# A search among crystals of the CdI2 type for a chosen density

Using revPBE+D4 in VASP, I calculated the density for one candidate at a time, to find which of 8 crystals of the CdI2 type reaches 6.5 g/cm³ within 0.2 g/cm³.

Each candidate's mean atomic mass, known in advance, is given below:

| candidate | mean atomic mass (u) |
|---|---|
| Ta2N | 125.30 |
| SnSe2 | 92.22 |
| TiTe2 | 101.02 |
| TaSe2 | 112.96 |
| TiSe2 | 68.60 |
| PtSe2 | 117.67 |
| PtS2 | 86.40 |
| TaS2 | 81.69 |

Earlier results for crystals of the CdI2 type show that those with a higher mean atomic mass mostly have a higher density. I used this to guide the choice of candidates.

I began with PtSe2, whose density came out as 10.1 g/cm³. To bring the value down, the next crystal needed a lower mean atomic mass. I took SnSe2, with 92.22 u, and the result was 6.1 g/cm³. Joining the last two results by a straight line suggests a mean atomic mass of about 94.77 u. I took TiTe2 (101.02 u), the nearest of those left, and obtained 6.6 g/cm³. This is the crystal sought. The search took three runs in total.